# Biaxial strain in the (010) plane needed for the target in-plane stress of TaGaO4 (Cmc2_1)

Using PBE in VASP, we search for the biaxial strain in the (010) plane at which the in-plane stress of TaGaO4 (Cmc2_1) equals 1.7 GPa within 0.4 GPa. Only the settings -2, -1, +1 and +2 % are available for runs.

We start at -2 % and obtain -3.8 GPa.

The value so far is too low. Since more stretching needs more tensile stress, the next run used +1 %, which gave 1.7 GPa. The result meets the target of 1.7 GPa within tolerance, and the search is complete.